**Adjusting the biaxial strain in the (100) plane to set the volume per atom of AgInTe2 (I-42d)**

For AgInTe2 (I-42d), the aim was to find the biaxial strain in the (100) plane at which the volume per atom came to 32.66 Å³, to within 0.03 Å³. This was done by calculations with PBEsol, using the unnamed plane-wave code. No settings other than -2.4, -1.6, -0.8 and 0 % could be used for the runs.

The first run, at 0 %, gave 33.00 Å³. Because stretching a crystal usually gives it more volume, and the value up to this point was too high, −1.6 % was taken as the next setting. It yielded 32.65 Å³. This result met the target of 32.66 Å³ within the tolerance, which ended the search after two runs. Between the runs, a value of exactly 32.66 Å³ was estimated to lie at about −1.554 %.